Here 12 crystals that contain lithium are searched for a density of 2.260 g/cm³, within 0.200 g/cm³. PBE+D3(BJ) runs in VASP take them one after another.

Already at hand is the mean atomic mass of every candidate:

| candidate | structure | mean atomic mass (u) |
|---|---|---|
| Li2C3 | C2/m | 10 |
| LiMo3Se6 | P-3m1 | 77 |
| LiAlCl4 | P-4m2 | 29 |
| LiGaO2 | P4mm | 27 |
| LiBiCl4 | C2/m | 60 |
| LiTlSO | P4/nmm | 65 |
| Li2Sn5 | P4/mbm | 87 |
| Li2H2SO5 | P2_1 | 13 |
| LiAgAu2I8 | P-1 | 127 |
| Li2H2SeO5 | P2_1 | 17 |
| LiBiSO | P4/nmm | 66 |
| Li2Be2CS | P4mm | 13 |

In earlier results on crystals that contain lithium, mean atomic masses and densities mostly rise together: a higher mean atomic mass, a higher density. That guides the choice. LiAlCl4 comes first, with a density of 2.475 g/cm³. To bring the value down, the next candidate has a lower mean atomic mass: LiGaO2 (27 u). It returns 3.499 g/cm³. The rule of thumb fails for LiGaO2, whose result drifted from the target. More than mean atomic mass is at work. To bring the value down, the next candidate has a lower mean atomic mass: Li2C3 (10 u). It returns 1.811 g/cm³. The last result is below the target, so the search moves to a higher mean atomic mass. Li2H2SeO5, with 17 u, gives 2.612 g/cm³. Too high. A crystal with a lower mean atomic mass comes next: Li2H2SO5, at 13 u. It gives 2.103 g/cm³. Done in five runs: this crystal is the one that was looked for.